Which of 11 crystals that contain samarium has a mean nearest-neighbour distance of 3.1970 Å, within 0.0400 Å? The mean nearest-neighbour distance is calculated one candidate at a time with PET-OMat-S in UPET.

For each candidate, the mean atomic mass is known in advance. The values are:

| candidate | mean atomic mass (u) |
|---|---|
| Sm2TeS2 (P-3m1) | 98.5 |
| SmBi (rock salt) | 179.7 |
| SmAuO3 (cubic perovskite) | 79.1 |
| SmCoPF (P4/nmm) | 64.8 |
| SmClO (P4/nmm) | 67.3 |
| SmBiTe (P4/nmm) | 162.3 |
| Sm2VZnO6 (P4/mmm) | 51.3 |
| SmCuBiO4 (I4mm) | 69.6 |
| SmAlGe (I4_1md) | 83.3 |
| Sm2NiSnO6 (P4/mmm) | 57.4 |
| LaSmCu2Rh2 (Imm2) | 103.7 |

The choice is guided by earlier results for crystals that contain samarium. In these, the mean nearest-neighbour distance is mostly larger where the mean atomic mass is higher. We start with Sm2VZnO6, which gives 2.0627 Å. To bring the value up, a crystal with a higher mean atomic mass is chosen. This is SmBiTe (162.3 u), which gives 3.2068 Å. This crystal is the one that was looked for.